This entry searches for the share of In replaced by Al at which the density of In2AsP (R3m) is 3.0 g/cm³, allowing 0.1 g/cm³. PBE calculations in VASP supply the values. The calculations can be set up at 0, 25, 50, 75 and 100 %, and at no other settings.

I start at 25 %, which gives 4.6 g/cm³. The result lies above the target, and the direction is not yet known. A run at 50 % gives 4.1 g/cm³. The value changed the right way but not enough, so I go on to 100 %, which gives 3.0 g/cm³. With this result inside the tolerance, the search is complete after three runs.